Searching films with (110) faces for a target surface energy

The aim is to find, among 10 films with (110) faces, one whose surface energy is 1.03 J/m² within 0.09 J/m². Candidates are done one at a time, with PBEsol in VASP. Earlier calculations provide the mean nearest-neighbour distance of every candidate. The table shows them.

| candidate | crystal structure | film | mean nearest-neighbour distance (Å) |
|---|---|---|---|
| Hg2TeSe(110) | Pmc2_1 | 3.9 Å | 2.64 |
| Nb2CrFe(110) | P4/mmm | 4.3 Å | 2.44 |
| CdS(110) | zinc blende | 12.5 Å | 2.48 |
| Rb3I2Br(110) | P4/mmm | 9.1 Å | 3.59 |
| YPtSb(110) | half-Heusler | 11.5 Å | 2.75 |
| AlAs(110) | zinc blende | 12.0 Å | 2.44 |
| ZnSnAs2(110) | I-42d | 8.3 Å | 2.48 |
| TiRhAs(110) | half-Heusler | 8.2 Å | 2.45 |
| CrCo2Si(110) | Heusler | 3.9 Å | 2.33 |
| AlSb(110) | Cmcm | 4.2 Å | 2.69 |

In films with (110) faces, mean nearest-neighbour distance and surface energy mostly move in opposite directions, according to earlier results. So a larger mean nearest-neighbour distance points to a lower surface energy. This guides the choice. The search starts with CrCo2Si(110). The result is 2.44 J/m². This is above the target. A candidate with a larger mean nearest-neighbour distance is needed, and YPtSb(110) (2.75 Å) is chosen. It gives 1.32 J/m². The result is above the target, so a crystal with a larger mean nearest-neighbour distance comes next. This is Rb3I2Br(110), with 3.59 Å. Its result is 0.14 J/m². The expected range for the mean nearest-neighbour distance is 2.75 Å to 3.59 Å. It follows from the results so far and the rule that guided the search. No untried candidate lies inside it. The closest result was YPtSb(110)'s, at 1.32 J/m². The search ends here.